To find which of 14 crystals that contain titanium has a net spin moment per atom of 0.120 μB within 0.010 μB, candidates are calculated singly with PBEsol in CP2K 2026.2. Geometries were taken from a prior relaxation with PBE. Below is the density of states near the Fermi level of each candidate, taken from earlier calculations.

| candidate | structure | DOS within 0.2 eV of the Fermi level (states/eV per atom) |
|---|---|---|
| LaTiO3 | P3m1 | 0.5 |
| TiTaO4 | Cmmm | 0.5 |
| TiAl2Ni | Heusler | 1.1 |
| TiVO4 | Cmmm | 0.5 |
| La2TiMnO6 | P4/mmm | 0.3 |
| Y2TiMnO6 | P4/mmm | 0.3 |
| Y2TiCoO6 | P4/mmm | 0.2 |
| ZrTi2PbO6 | R32 | 0.5 |
| TiTa2CrN4 | P3m1 | 0.5 |
| Ti3Ag | Cu3Au type | 1.8 |
| HfTiCrN3 | P3m1 | 0.4 |
| TiNbO4 | P-4m2 | 1.0 |
| TiMnN | I-4m2 | 0.5 |
| TiNbO4 | I-4m2 | 0.6 |

The choice among crystals that contain titanium is guided by earlier results. Within crystals that contain titanium, a higher density of states near the Fermi level mostly comes with a smaller net spin moment per atom. First, Y2TiMnO6 is calculated: 0.277 μB. With the value too high, the next candidate is TiNbO4 (I-4m2), with a higher density of states near the Fermi level (0.6 states/eV per atom). It yields 0.111 μB. The crystal matches the target of 0.120 μB. The search ends after two runs.